Among 12 crystals that contain silicon, the aim is an entropy at 298 K of 22.87 J/(K·mol of atoms) (tolerance 0.70 J/(K·mol of atoms)). Candidates are calculated one by one using PET-OMAD-S in UPET 0.3.1.

Known values of mean atomic mass for the candidates are as follows.

| candidate | structure | mean atomic mass (u) |
|---|---|---|
| CoNiSi4 | P4/mmm | 38 |
| NbRuSi | half-Heusler | 74 |
| CoNi3Si8 | Pm-3m | 38 |
| ScInSi2O7 | C2 | 30 |
| WSi2 | I4/mmm | 80 |
| VSiGe | I4mm | 51 |
| Ba2SrAl3Si3H3 | R3 | 44 |
| CdSiAs2 | I-42d | 73 |
| MgSiO3 | R-3 | 20 |
| W3Si | Pm-3n | 145 |
| Sr3Ga3SiGe2H3 | R3 | 54 |
| Si4GeC3 | P-43m | 28 |

The choice of the next candidate follows a trend seen in earlier results for crystals that contain silicon: a higher mean atomic mass mostly accompanies a higher entropy at 298 K.

1. We start with MgSiO3, which gives 11.06 J/(K·mol of atoms).
2. The value is too low. Next comes WSi2 (I4/mmm), with a higher mean atomic mass of 80 u, giving 22.12 J/(K·mol of atoms).
3. The result falls short of the target. We turn to W3Si, whose mean atomic mass is higher at 145 u, and obtain 30.42 J/(K·mol of atoms).

The search ends without a match. The results so far and the guiding rule place the wanted crystal at a mean atomic mass between 80 u and 145 u, yet no untried candidate lies in that interval. The closest result, 22.12 J/(K·mol of atoms), belongs to WSi2 (I4/mmm).